**Search over strain along [001] under uniaxial stress for a target transverse strain in MgO (P4_2/mnm)**

To find the strain along [001] under uniaxial stress at which the transverse strain of MgO (P4_2/mnm) comes to 1.03 % within 0.10 %, we ran rigid-ion Morse calculations in LAMMPS. Calculations could be set up at -2, -1, +1 and +2 % and at no other settings.

A first run was made at +2 % and gave −1.14 %. Because a crystal that is stretched in one direction usually shrinks across it and the last result was too low, the next setting followed directly: +1 %. Its run gave −0.56 %.

From a linear estimate through the last two runs, the target lay at about −1.7 %. We ran the nearest available setting, −2 %, and got 1.04 %. This was within the tolerance, so the search ended after three runs.